Our goal here is a transverse strain of −0.119 % for GaIn3Sb2As2 (R3m), within 0.030 %. We vary the strain along [11-20] under uniaxial stress and calculate each setting with PET-OMat-S in UPET 0.3.1. The settings we can actually compute are -1, -0.5, +0.5 and +1 %, and that is the full list.

We start at +1 % and get −0.269 %. Right now we are too low. Here the physics helps: a crystal that is stretched in one direction usually shrinks across it. That points us to −0.5 %, which gives 0.139 %. We take a linear estimate through the last two runs: about +0.45 %. The nearest available setting, +0.5 %, gives −0.135 %. We now hit −0.119 % within the tolerance, which finishes the search after three runs.